At which biaxial strain in the (0001) plane does the strain normal to the plane of Ti6SeS5 (P-6m2) come to 0.516 %, within 0.100 %? We find out with PET-OMat-S in UPET. The runs exist for -1.5, -0.75, +0.75 and +1.5 %, and for no other settings.

The first run, at -1.5 %, gives 1.018 %.

Here a crystal that is stretched in a plane usually gets thinner across it. Our result is too high, so +0.75 % is the sensible next step. It yields -0.566 %.

Fit a straight line to the last two points. It predicts the target at about -0.79 %. At -0.75 %, the nearest setting, we obtain 0.535 %.

At -0.75 % we get 0.535 %. That meets the target, after three runs in total.

The table lists every run above in the order it was made.

| strain (%) | normal strain (%) |
|---|---|
| -1.5 | 1.018 |
| 0.75 | -0.566 |
| -0.75 | 0.535 |